The question addressed here is which biaxial strain in the (001) plane gives CaF2 (fluorite) a band gap of 8.907 eV, to within 0.020 eV. Runs are carried out with HSE06@PBE in GPAW 26.7.0. Each structure had already been relaxed with PBE, and these calculations were performed on the resulting geometries. It should be borne in mind that the workflow permits runs at -1, 0, +1 and +2 % alone.

Run one is made at -1 % and gives 9.234 eV. The first run was made at one end of the range of settings, and its value came out too high. Only settings on one side of it therefore remain, so 0 % was run next, giving 9.210 eV.

The step helped but fell short, and so +1 %, beyond it, is tried next. It gives 9.067 eV. Fitting a straight line to the last two results puts the target at roughly +2.1 %. The closest setting that can be used is +2 %, and it gives 8.918 eV. The target is reached to within tolerance, and the search ends.